### Crystals of space group P-3m1: search for a prescribed band gap

Among 13 crystals of space group P-3m1, which one has a band gap of 3.305 eV, to within 0.100 eV? Candidates are calculated one after the other with PBE in CP2K 2026.2. The crystal structures used in these calculations had previously been relaxed with r2SCAN. For all candidates, the mean atomic mass is available in advance. The values are as follows.

| candidate | mean atomic mass (u) |
|---|---|
| InCu | 89.18 |
| Ta3WC2 | 125.12 |
| Ba3SrTa2O9 | 67.03 |
| ZnSn2O3 | 58.47 |
| LaLuAl2O6 | 46.38 |
| Y2O3 | 45.16 |
| Hf3Mo3C2N4 | 75.28 |
| Ta2NbC3 | 81.81 |
| CaZn2P2 | 46.56 |
| LaLuSc2O6 | 49.98 |
| Nb2Pb4O9 | 77.24 |
| SrZn2P2 | 56.07 |
| Ca4Nb2O9 | 32.67 |

Previous calculations on crystals of space group P-3m1 show a tendency for the band gap to be smaller when the mean atomic mass is higher. This tendency informs the choice of the next candidate.

The search begins with Y2O3. Its band gap is calculated to be 4.199 eV.

This is too high, so a crystal with a higher mean atomic mass is chosen next: SrZn2P2, with a mean atomic mass of 56.07 u. It gives 0.841 eV.

A linear estimate from the two most recent results puts the target near a mean atomic mass of 48.06 u. The nearest remaining candidate is CaZn2P2 (46.56 u), which yields 0.890 eV.

As the result is too low, a candidate with a lower mean atomic mass is taken next. For LaLuAl2O6 (46.38 u), the calculation gives 3.354 eV.

With this result the search is complete after four runs. The crystal matches 3.305 eV within the tolerance.